Here we look for a crystal with a work function of 4.2 eV, within 0.1 eV, among 12 films that contain silver. One candidate at a time is calculated with LDA using GPAW.

Before we start, let's look at the mean nearest-neighbour distance of each candidate, as found in earlier calculations.

| candidate | crystal structure | film | mean nearest-neighbour distance (Å) |
|---|---|---|---|
| CuAgF4(001) | P2_1/c | 8.0 Å | 1.8707 |
| CrAgTeSe(11-20) | R3m | 5.6 Å | 2.5098 |
| Al4NiCu2Ag(110) | – | 8 Å, Ni at the surface | 2.3858 |
| Ti2Ag(001) | I4/mmm | 17.8 Å | 2.7840 |
| BeGaAgS3(100) | P-1 | 4.9 Å | 2.1768 |
| Al4Cu2AgAu(110) | – | 8 Å, Au at the surface | 2.5757 |
| Ag3Ge(11-20) | P-6m2 | 7.2 Å | 2.7174 |
| Li2AgSn(110) | Heusler | 8.9 Å | 2.7906 |
| AgAu2Sn(11-20) | P-6m2 | 6.2 Å | 2.7025 |
| AgPtMo2(001) | – | 10 Å, Ag at the surface | 2.6865 |
| SrAg2Sn2(100) | I4/mmm | 6.9 Å | 2.8175 |
| AgMo(110) | – | 9 Å, Ag at the surface | 2.6444 |

Here a trend helps: among films that contain silver, a larger mean nearest-neighbour distance mostly goes with a smaller work function, according to earlier results. This guides which candidate to try next. We begin with CuAgF4(001). Its calculated work function is 6.9 eV. The value lies above the target. A crystal with a larger mean nearest-neighbour distance is therefore next: Li2AgSn(110), whose mean nearest-neighbour distance is 2.7906 Å. It gives 3.7 eV. From the last two results, a linear estimate points to a mean nearest-neighbour distance of roughly 2.6469 Å. We try AgMo(110), whose mean nearest-neighbour distance of 2.6444 Å is nearest, and obtain 4.9 eV. Using a straight line through the two latest results, the estimate is a mean nearest-neighbour distance of about 2.7297 Å. Of the candidates left, Ag3Ge(11-20) (2.7174 Å) is closest, and its result is 4.6 eV. Because the result is too high, we choose Ti2Ag(001), whose mean nearest-neighbour distance of 2.7840 Å is larger. Its result is 4.3 eV. This crystal matches the target, which ends the search after five runs.